Task: find the strain along [001] under uniaxial stress that brings the transverse strain of Ti2V2Mn2FeCo (P4mm) to −0.776 % (tolerance 0.080 %). Method: SevenNet-0, program: SevenNet. Admissible settings: -2, -1, +1 and +2 %. No intermediate values can be computed.

At −1 %, the first run yields 0.402 %.

The current result is too high. It is known that a crystal that is stretched in one direction usually shrinks across it. The search therefore moves to +1 %, which yields −0.378 %.

The linear estimate from the last two runs is about +2.0 %. The next run is at the nearest setting, +2 %, and gives −0.748 %.

The tolerance is met, so no further run is needed.